This section looks for the pressure at which the lattice parameter c of GaInP2 (P3m1) comes to 6.5893 Å (to within 0.0030 Å). The calculations use PBEsol in VASP. Runs are possible at 0, 0.5, 1 and 1.5 GPa and at no other settings.

Starting at 0 GPa, we obtain 6.5942 Å. The current value is too high. It is known that pressure usually shortens the lattice parameters, so the appropriate next step is 0.5 GPa, for which the value is 6.5813 Å. The target of 6.5893 Å lies between the results for 0 GPa and 0.5 GPa, which are neighbouring settings, yet neither result falls within the tolerance. The closer of the two is 0 GPa, with 6.5942 Å. A straight line between the two results reaches the target at about 0.19 GPa.